Which of 13 crystals that contain hafnium has a band gap of 4.099 eV, within 0.200 eV? The band gap is calculated with PBEsol in CP2K, one candidate at a time. For every candidate the mean atomic mass is known beforehand. It is given below.

```
candidate              mean atomic mass (u)
KLaHf2O6 (Amm2)                        63.1
ZrHfAlN3 (Imm2)                        56.5
Sr2HfTiO6 (Fm-3m)                      49.8
HfTiSi (half-Heusler)                  84.8
HfTa2NbC4 (Pmm2)                       85.2
La4Zr2HfO12 (R-3)                      58.3
HfNiSi2 (P4/mmm)                       73.3
ZrHf2TiO8 (I-42m)                      52.0
ZrHf3O8 (I-42m)                        62.9
HfC (P6_3/mmc)                         95.3
HfAlTlAs2 (P-4m2)                     111.9
Zr3HfS8 (Amm2)                         59.1
Sr3CaHf2Sn2O12 (P-4)                   54.5
```

Among crystals that contain hafnium, earlier results indicate that a higher mean atomic mass mostly goes with a smaller band gap. The choice of candidates was guided by this. First run, KLaHf2O6: band gap 3.463 eV. To raise the value, La4Zr2HfO12 is calculated (mean atomic mass 58.3 u, lower): 4.090 eV. The crystal sought is therefore this one. No further candidates were examined.